Target: an effective hole mass of 3.46 mₑ for RuO4 (P-43n), within 0.01 mₑ. To get there, the pressure is changed and each run is calculated in VASP with r2SCAN+rVV10. We can set up runs at 0, 0.5, 1 and 2 GPa and at no other setting.

At 0.5 GPa the result is 3.39 mₑ. Too low so far, and one run does not show which way to go. A second run at 0 GPa gives 3.46 mₑ. Close enough to 3.46 mₑ. Stopped after two runs.